# Selecting from films with (010) faces that contain selenium a crystal with a required ionisation energy

The question in this section is which of 10 films with (010) faces that contain selenium has an ionisation energy of 6.019 eV, to within 0.040 eV. The ionisation energy was calculated one candidate at a time with PBEsol in Quantum ESPRESSO.

The table below lists the band gap of each candidate, taken from earlier calculations.

```
candidate         crystal structure                     film  band gap (eV)
Mg4TeSe3(010)                    Cm                   10.8 Å          2.525
K2SeCl2O5(010)                    –  11 Å, Se at the surface          2.355
Zn4SeS3(010)                     Cm                    9.6 Å          2.414
Ba2Bi2Se3O2(010)               C2/m                    8.3 Å          1.471
Hg2TeSe(010)                 Pmc2_1                    7.7 Å          0.401
Cd2SeS(010)                  Pmc2_1                   14.6 Å          1.024
Zn5TeSeS3(010)                 Imm2                    7.9 Å          1.495
ZnCd2SeS2(010)                 Imm2                   18.2 Å          1.255
Sc2GeTe2Se2(010)               Imm2                    5.7 Å          0.726
Zn2Cd2TeSe3(010)                 Cm                   10.5 Å          1.402
```

Earlier results for films with (010) faces that contain selenium show that those with a larger band gap mostly have a higher ionisation energy, and this was used to guide the choice of candidates. The first candidate is K2SeCl2O5(010), and its ionisation energy comes out as 5.932 eV. The result falls short of the target, so Mg4TeSe3(010) was chosen for its larger band gap (2.525 eV). It gives 6.021 eV. Since this is within the tolerance, the search ended here with the crystal that was being looked for, having needed two runs.